Problem: which of 14 crystals of two elements has a density of 4.78 g/cm³, to within 0.20 g/cm³? We calculate the density with PBE in VASP 6.6.1, one candidate at a time. For each candidate we already have the mean atomic mass, which is shown here.

| candidate | mean atomic mass (u) |
|---|---|
| ZrBr5 (P-3m1) | 81.8 |
| B2Br (P6_222) | 33.8 |
| Hf2H5 (I4/mmm) | 51.7 |
| Sn3As (Cu3Au type) | 107.8 |
| Zr2H3 (Pmmm) | 37.1 |
| CsRu (Fd-3m) | 117.0 |
| Ta2Al5 (C2/m) | 71.0 |
| CdS (I-43m) | 72.2 |
| In3As (R-3m) | 104.8 |
| Cd4S3 (P-43m) | 78.0 |
| MgGe (rock salt) | 48.5 |
| Be2Sb (Immm) | 46.6 |
| Ni2N (cubic Laves) | 43.8 |
| Lu3Au (Im-3m) | 180.5 |

Among crystals of two elements, a higher mean atomic mass has so far mostly gone with a higher density. This guides the choice of the next candidate.

Starting with Lu3Au, we find a density of 10.77 g/cm³. That is too high, so the next candidate has a lower mean atomic mass: Ta2Al5, with 71.0 u. It gives 7.24 g/cm³. The value exceeds the target, so B2Br, with a lower mean atomic mass of 33.8 u, comes next and gives 3.41 g/cm³. A straight line through the last two results puts the target at a mean atomic mass of about 47.1 u. Of the crystals left, Be2Sb comes nearest (46.6 u), and it gives 4.66 g/cm³. This crystal matches the target of 4.78 g/cm³, and the search ends after four runs.